Finding a crystal with a chosen volume per atom among crystals that contain platinum

The task is to find a crystal with a volume per atom of 17.452 Å³ among 11 crystals that contain platinum. A result within 0.300 Å³ counts. We run PBE in CP2K, one candidate at a time.

Below is the known mean atomic mass of each candidate.

| candidate | structure | mean atomic mass (u) |
|---|---|---|
| Ag2Pt | antifluorite | 136.94 |
| PtSn2 | P31m | 144.17 |
| NiPtSiGe | Pm | 88.62 |
| TiPtSi | half-Heusler | 90.34 |
| CdPtS2 | P4/mmm | 92.90 |
| ZrPtRuSi2 | I-4m2 | 88.71 |
| Pt2Si | antifluorite | 139.41 |
| Co3PtSi4 | R3 | 60.53 |
| YAgPt2O4 | I4/mmm | 81.37 |
| AlNiPtAs | Pmn2_1 | 88.92 |
| Zr3Pt | P6_3/mmc | 117.19 |

In earlier results for crystals that contain platinum, mean atomic mass and volume per atom mostly rise together. So we pick candidates by their mean atomic mass. The first candidate is YAgPt2O4. Its volume per atom comes out at 13.538 Å³. With the result below the target, the search moved to Zr3Pt, whose mean atomic mass is higher at 117.19 u, and obtained 20.642 Å³. A linear estimate gives a mean atomic mass of about 101.11 u. We choose CdPtS2, whose mean atomic mass of 92.90 u is the closest remaining. The calculation gives 18.326 Å³. Fit a straight line to the last two points. The target falls at a mean atomic mass of roughly 83.73 u. We pick NiPtSiGe (88.62 u), the nearest one left. We get 14.644 Å³. Since the value is too low, a crystal with a higher mean atomic mass is chosen next. This is TiPtSi, with 90.34 u, and it gives 17.101 Å³. After five runs, the search stops here. The results so far and the search rule point to a mean atomic mass between 90.34 u and 92.90 u. None of the untried candidates has a value in that range. The closest result was that of TiPtSi, at 17.101 Å³.